### Finding the share of Se replaced by I that gives ZrSn3Se8 (P-3m1) a chosen lattice parameter a

The share of Se replaced by I is varied until the lattice parameter a of ZrSn3Se8 (P-3m1), calculated with r2SCAN+D3(BJ) in VASP 6.6.1, lies within 0.01 Å of 7.76 Å. Calculations are available only at 0, 4.17, 6.25 and 12.5 %.

At 4.17 %, the first run gives 7.68 Å. This is too low, and one run does not show which way to go, so a second run follows at 6.25 %. It gives 7.71 Å. The last two runs, joined by a straight line, point to about 9.7 %. At 12.5 %, the nearest available setting, the value is 7.76 Å. The result is within the tolerance, and no further run is needed.